### A search of crystals that contain tungsten for a specified volume per atom

From 9 crystals that contain tungsten, a crystal is to be identified whose volume per atom is 16.066 Å³, within 0.200 Å³. The volume per atom is obtained one candidate at a time from PET-OMat-S calculations in UPET.

The following table gives the mean atomic mass of all candidates, as known beforehand.

| candidate | mean atomic mass (u) |
|---|---|
| NbVW2 (P2/m) | 127.9 |
| NbWMoC3 (P-6m2) | 68.1 |
| WMoO6 (Cmm2) | 47.0 |
| GaW3N (Pm-3m) | 127.0 |
| VW (P4/nmm) | 117.4 |
| TiWSi2 (R-3m) | 72.0 |
| Y2WSiO8 (I-4) | 43.1 |
| Ir2RuWO8 (P2/m) | 66.4 |
| NbW2 (CdI2 type) | 153.5 |

Among crystals that contain tungsten, a higher mean atomic mass has in earlier results mostly gone with a larger volume per atom, and the search is guided accordingly. The first candidate is Ir2RuWO8, whose volume per atom comes out as 11.171 Å³. The result lies below the target. The next choice is therefore NbW2, whose mean atomic mass of 153.5 u is higher. Its result is 16.760 Å³. To lower the result, the search moves to a lower mean atomic mass: NbVW2, with 127.9 u, gives 15.991 Å³. The search is thus complete: this crystal meets the requirement within the tolerance.